In this part we want to find the biaxial strain in the (0001) plane at which the minimum direct gap of Ge3N4 (P31c) reaches 2.29 eV, within 0.05 eV. To answer this we ran calculations with r2SCAN in GPAW. The calculations could be done at -2, -1, 0, +1 and +2 % only.

We started at +1 % and got 2.59 eV. The value is above the target, but from a single run we do not know in which direction to move. A second run at -1 % gives 3.06 eV. The linear estimate from the last two runs is about +2.3 %. We used +2 %, the nearest available setting, which gives 2.31 eV. This is close enough to 2.29 eV, and we are done after three runs.